The task is to find a biaxial strain in the (0001) plane for ZnCdO2 (P3m1). At that biaxial strain in the (0001) plane, the mean nearest-neighbour distance should be 2.060 Å, within 0.001 Å. Calculations with PBE in SIESTA answer this. The settings at which a calculation may be performed are restricted to -2.4, -1.2, 0, +1.2 and +2.4 %.

At +2.4 %, the first run yields 2.065 Å. So far the result was too high. It is known that stretching a crystal usually moves its atoms apart. That pointed to +1.2 % as the next setting. The run gave 2.059 Å. This result is within the tolerance. In total the search used two runs.